Among 13 crystals that contain strontium, a crystal with a volume per atom of 12.72 Å³ is sought, within a tolerance of 0.90 Å³. Each candidate is calculated in turn, with PBE in Quantum ESPRESSO 7.5.

The mean atomic mass of each candidate, known beforehand, is given in the table below.

```
candidate            mean atomic mass (u)
Sr4PdO6 (R-3c)                         50
SrLiLaHf3O9 (P3m1)                     61
Sr3HfSn2O9 (P4/mmm)                    55
SrSb2O6 (P-31m)                        47
Sr2CuWSe6 (Fm-3m)                      90
SrCdGeTe4 (P-42m)                     112
SrAgN (P4_2/mmc)                       70
Sr2Cd5Ag5 (P-6m2)                     106
Cs5Sr2BiSb2 (I4mm)                    129
SrCaPt6O8 (Pm-3)                       89
Sr2Ag2PbAs (P-6m2)                    112
BaSr3I4F4 (I4mm)                       82
SrCaZrTiO6 (P4/n)                      36
```

In earlier work on crystals that contain strontium, crystals with a higher mean atomic mass have mostly shown a larger volume per atom. The next candidate is chosen with this in mind.

The first calculation, for Sr2CuWSe6, yielded 25.20 Å³. The value lies above the target. The next calculation was for Sr3HfSn2O9, which has a lower mean atomic mass (55 u), and the result was 14.01 Å³. A linear estimate from the last two results placed the target at a mean atomic mass of about 51 u. The nearest candidate left was Sr4PdO6 (50 u), which gave 15.18 Å³. The rule of thumb did not hold for Sr4PdO6, whose result lies further from the target. The mean atomic mass alone is not decisive, so the search proceeds. As the value is too high, the search moved to a lower mean atomic mass, choosing SrSb2O6 (47 u). The calculation gave 15.12 Å³. The result exceeds the target. The next candidate is therefore SrCaZrTiO6, whose mean atomic mass is lower at 36 u. Its result was 12.79 Å³. This identifies the crystal in question, and no further candidates were examined.